The goal is a density of 8.607 g/cm³ for MgPb2TeO6 (Fm-3m), with a tolerance of 0.010 g/cm³, and the setting we vary is the biaxial strain in the (001) plane. Each run is a PBEsol calculation in the unnamed code. The set of possible runs is limited to -0.75, 0, +0.75 and +1.5 %.

At 0 %, the first calculation comes out at 8.680 g/cm³.

The value so far is too high. We know that stretching a crystal usually lowers its density, so the next setting should lie on the side that corrects this. That points to +0.75 %, which gives 8.602 g/cm³.

So the result falls within the tolerance, and the search is finished after two runs.